This section concerns the biaxial strain in the (001) plane needed for the mean nearest-neighbour distance of BN (zinc blende) to reach 1.5434 Å, within a tolerance of 0.0020 Å. I ran revTPSS calculations in VASP at successive settings. Calculations can be carried out only at the following settings: -4.5, -3, -1.5 and 0 %.

I began at 0 % and obtained 1.5672 Å. Given that stretching a crystal usually moves its atoms apart, and that the value so far was too high, the appropriate next setting was -1.5 %. At this setting I found 1.5552 Å. A straight line through the last two runs reaches the target at about -3.0 %. The nearest available setting is -3 %, which gave 1.5433 Å. This is close enough to 1.5434 Å to fall within the tolerance, so no further runs were needed.